**MgO (P6_3/mmc): the thickness of a film with (0001) faces for a given minimum direct gap**

Wanted is the thickness of a film with (0001) faces at which the minimum direct gap of MgO (P6_3/mmc) comes to 3.484 eV, give or take 0.008 eV. The answer comes from calculations with PBE in VASP. The available settings are limited to 6.3, 8.5, 10.6 and 12.7 Å.

A first calculation at 10.6 Å yields 3.424 eV.

The result lies below the target. The direction is not yet known from a single run. A second run at 6.3 Å gives 3.552 eV.

The target lies somewhere between the runs at 6.3 Å and 10.6 Å. Next comes a run at 8.5 Å, which gives 3.482 eV.

This is within the tolerance. The search ends.